Our goal here is a Fermi velocity of 13.817 ×10⁵ m/s for Ag (hcp), within 0.010 ×10⁵ m/s. We vary the biaxial strain in the (0001) plane and calculate each setting with r2SCAN in the unnamed plane-wave code. Here the calculations cover -0.5, 0, +0.5 and +1 % and no other settings.

We begin with 0 %, which gives 13.791 ×10⁵ m/s. That is too low, and one run doesn't tell us which way to go, so we try -0.5 % next, which gives 13.851 ×10⁵ m/s. The target of 13.817 ×10⁵ m/s falls between the results for -0.5 % and 0 %, two neighbouring settings, but neither result lands within the tolerance. The closer one is 0 %, at 13.791 ×10⁵ m/s. If we draw a straight line between the two results, it reaches 13.817 ×10⁵ m/s at about -0.22 %.